To identify which of 11 crystals that contain titanium has a bulk modulus of 211.8 GPa, within 6.0 GPa, candidates are calculated singly with PET-OMat-S in UPET 0.3.1. Values of volume per atom for all candidates are available from previous calculations:

```
candidate    structure  volume per atom (Å³)
Ti2Ni3PdSi2       Pmm2                12.866
Ti3PtSi4            Pm                14.975
TiSiC2              Pm                11.887
ZrTi4V2N7          R3m                 9.722
Ti2SnP        P6_3/mmc                18.128
TiTaAl10          P312                16.268
TiNbAl2Ru4      P4/mmm                14.490
ZrTiVN3           P3m1                10.189
ZrHf4TiN6         C2/m                11.452
TiV2C             Cmcm                11.620
Ti2SnB        P6_3/mmc                16.163
```

The choice of candidates follows a trend seen in earlier results for crystals that contain titanium, where a larger volume per atom mostly goes with a lower bulk modulus. For ZrTiVN3, the first candidate, the bulk modulus comes out as 244.8 GPa. Too high. Moving to a larger volume per atom, the next candidate is TiV2C (11.620 Å³), with a result of 213.5 GPa. This crystal therefore meets the criterion, and the search stops after two runs.